I searched 12 crystals that contain sulfur for one with a minimum direct gap of 0.85 eV, allowing 0.10 eV either way. The minimum direct gap of each candidate came from a separate PBEsol calculation in CP2K 2026.2. Before these calculations, the structures were relaxed with r2SCAN, which is a different method from the one used for the values here.

For each candidate, the mean atomic mass is already known, as listed below.

```
candidate	structure	mean atomic mass (u)
Na2SrSiS4	I-42m	36.2
NaAuH2S2	Pm	47.7
KLuS2	R-3m	69.5
Na2SrSnS4	I-42m	47.6
MgIn4HgS8	F-43m	67.2
Zn3Te2S	Cmc2_1	80.6
YScB2S6	R-3	34.8
Ca2SF2	P-3m1	30.0
MgSO4	Cmcm	20.1
Ag2SO4	Fddd	44.5
ZnHgS2	P3m1	82.5
Cd3HgS4	P3m1	83.3
```

Earlier results for crystals that contain sulfur show that those with a higher mean atomic mass mostly have a smaller minimum direct gap. That gives a sensible way to choose which candidate to try.

For the first run I took Ca2SF2, and the result is 3.49 eV.

Too high, so the next choice is a crystal whose mean atomic mass is higher. That is MgIn4HgS8, at 67.2 u, and it comes out at 0.90 eV.

This is close enough to the target of 0.85 eV, so the search ends here, after two runs.